### Determination of the shear strain between [110] and [001] at which Na (bcc) attains a prescribed mean nearest-neighbour distance

The shear strain between [110] and [001] at which the mean nearest-neighbour distance of Na (bcc) reaches 3.51 Å, within 0.01 Å, is determined from calculations with SevenNet-l3i5 in SevenNet. Only the settings 0, +2.25, +4.5 and +6.75 % could be sampled in the runs.

At 0 %, a value of 3.63 Å is obtained. With the first run placed at the extreme setting and its value too high, all remaining candidates lay on one side. Of these, +4.5 % was calculated next and yielded 3.55 Å.

The last two runs define a straight line that meets the target near +6.8 %. The closest setting that can be used is +6.75 %, which gives 3.51 Å. Since the deviation from 3.51 Å is within the tolerance, this setting was accepted and the search was terminated after three runs.